# Tuning the volume per atom of Zn2CdHgS4 (P3m1) by biaxial strain in the (0001) plane

Goal: the biaxial strain in the (0001) plane at which the volume per atom of Zn2CdHgS4 (P3m1) reaches 23.9 Å³, within 0.1 Å³. Calculations use PBE in GPAW. The available settings are -1.2, 0, +1.2 and +2.4 %. No others can be run.

Starting point: 0 %. Result: 23.2 Å³.

Current value: too low. Since stretching a crystal usually gives it more volume, the search moves toward +2.4 %. The run at +2.4 % gives 23.9 Å³. The value is within the tolerance. The target was 23.9 Å³. Runs made: two runs.